## Finding the biaxial strain in the (100) plane that gives SiGeSn2 (C2/m) a chosen mean nearest-neighbour distance

I tried to determine the biaxial strain in the (100) plane at which SiGeSn2 (C2/m) reaches a mean nearest-neighbour distance of 2.573 Å, allowing a deviation of 0.003 Å. All runs were done with PBE in VASP. The settings available to me were 0, +1.5, +3 and +4.5 %, and no others.

For a starting point I chose 0 %. This gave 2.552 Å. The value so far was too low. Since stretching a crystal usually moves its atoms apart, I moved to +1.5 %, which gave 2.567 Å.

I had moved in the right direction but was still short of the target, so my next run was at +3 %, further along. The result was 2.582 Å. Neither +1.5 % nor +3 % gives a result within the tolerance of the target, although the target of 2.573 Å lies between their results and the two settings are neighbours. The best I could get was 2.567 Å with +1.5 %. A straight line between the two results reaches the target at roughly +2.1 %.

I have collected every run in the following table, keeping the order in which they were done.

| strain (%) | mean nearest-neighbour distance (Å) |
|---|---|
| 0 | 2.552 |
| 1.5 | 2.567 |
| 3 | 2.582 |